Among 8 crystals that contain aluminium, a crystal with an effective hole mass of 0.65 mₑ, within 0.06 mₑ, was sought. Candidates were calculated one after another using PBEsol+U in VASP. The geometries had been relaxed with a different method, PBEsol, prior to these calculations.

The following values of band gap, one per candidate, came from earlier calculations.

```json
[
  {"candidate": "Al3NO3", "structure": "R-3m", "band gap (eV)": 4.09},
  {"candidate": "MgAl2Se4", "structure": "spinel", "band gap (eV)": 1.69},
  {"candidate": "LuAl2GaO6", "structure": "Cm", "band gap (eV)": 3.14},
  {"candidate": "Zn2AlGa3O8", "structure": "R-3m", "band gap (eV)": 3.00},
  {"candidate": "Sc3Zn2AlO8", "structure": "R-3m", "band gap (eV)": 3.44},
  {"candidate": "AlCuSn2P4", "structure": "I-4", "band gap (eV)": 0.85},
  {"candidate": "MgZnAl4Se8", "structure": "F-43m", "band gap (eV)": 1.67},
  {"candidate": "Zn2AlIn3O8", "structure": "R-3m", "band gap (eV)": 1.72}
]
```

For crystals that contain aluminium, earlier results indicated that effective hole mass mostly rose with band gap, with a larger band gap giving a larger effective hole mass. Candidates were chosen accordingly. Zn2AlIn3O8 was calculated first and gave 1.44 mₑ. The result was above the target, so the next candidate had a smaller band gap. This was AlCuSn2P4 (0.85 eV), which gave 0.17 mₑ. To bring the value up toward the target, MgZnAl4Se8 was taken next for its larger band gap of 1.67 eV. The result was 0.57 mₑ. A straight line through the last two results put the target at a band gap of about 1.83 eV. Of the remaining candidates, MgAl2Se4 came nearest, with 1.69 eV, and it gave 0.62 mₑ. This crystal met the tolerance, and the search ended with it. In total, four runs were made.